We sought the strain along a shortest lattice vector under uniaxial stress at which the band gap of ZrS2 (single layer) reaches 0.80 eV, within 0.01 eV, using LDA calculations in FLEUR MaX-R8.1. Runs are available at -1.5, -0.75, 0, +0.75 and +1.5 % and at no other settings.

At +1.5 %, the calculated value is 0.97 eV. Since the first run was made at an extreme setting and the value obtained was too high, the remaining settings all lie on one side. Of these, +0.75 % is the next, and it gives 0.96 eV. As the value moved towards the target without reaching it, we went on to 0 %, where the result is 0.95 eV. The last step went in the right direction but not far enough, so the next run was made further on, at −0.75 %. It gives 0.88 eV. The last two values, joined by a straight line, point to about −1.61 %. Since −1.5 % is the closest available setting, it was used next and gives 0.80 eV. This meets the target within the tolerance, and the search is therefore complete.